Using UPET with PET-OMat-S+D3(BJ), we calculate the volume per atom of 10 crystals that contain indium, one at a time, until one reaches 11.644 Å³ within 0.600 Å³.

The mean atomic mass is already known for each candidate and is listed below.

| candidate | mean atomic mass (u) |
|---|---|
| AlIn3P4 (Pm) | 61.9 |
| GaIn3Se3S (Pm) | 85.4 |
| GaInSe2 (C2/m) | 85.6 |
| Ga2InN3 (C222) | 49.4 |
| InGaZnO4 (R3m) | 44.8 |
| GaIn3Se4 (P2_1/m) | 91.3 |
| Ga2InN3 (Cm) | 49.4 |
| GaInAs2 (P-4m2) | 83.6 |
| In5As4P (Cm) | 90.5 |
| Al3GaIn2P6 (Cm) | 47.2 |

Since earlier results for crystals that contain indium mostly pair a higher mean atomic mass with a larger volume per atom, we choose candidates accordingly. Starting with GaInSe2, we obtain a volume per atom of 25.178 Å³. To bring the value down, the search moves to a lower mean atomic mass and takes InGaZnO4 (44.8 u), which gives 11.956 Å³. InGaZnO4 meets the target with 11.956 Å³, after two runs.